### Adjustment of share of Ge replaced by Si to reach the required volume per atom of Ge3N4 (Fd-3m)

Calculations with PET-MAD-S 1.6 in UPET 0.3.1 were run to find the share of Ge replaced by Si that brought the volume per atom of Ge3N4 (Fd-3m) to 8.6 Å³ within 0.1 Å³. Runs were possible only at 0, 33.3, 66.7, 83.3 and 100 %.

The starting point was 100 %. The result was 8.2 Å³. The search started from an end setting, where the value was found to be too low. This left settings on one side only. 66.7 % followed and yielded 8.8 Å³. A linear estimate from the last two results put the target at about 78 %. The run was made at 83.3 %, the closest setting, and gave 8.5 Å³. The result met the target of 8.6 Å³ within the tolerance, so no further runs were made.